## The strain normal to the plane of Ni2PdPtSi4 (Pm) as a function of biaxial strain in the (010) plane: locating a target value

Our question concerns Ni2PdPtSi4 (Pm): which biaxial strain in the (010) plane yields a strain normal to the plane of 1.5 % within 0.3 %? We proceed by running SevenNet-0 calculations in SevenNet 0.13.0. Calculations are available only at -2, -1, +1 and +2 %, so the answer has to be one of these settings.

A first calculation at +1 % yields -1.7 %.

-1 % is the next choice: the value is too low, and a crystal that is stretched in a plane usually gets thinner across it. It yields 1.7 %.

This is within the tolerance, so the search ends here.

Interpolation between the calculated points puts the setting for exactly 1.5 % at about -0.88 %.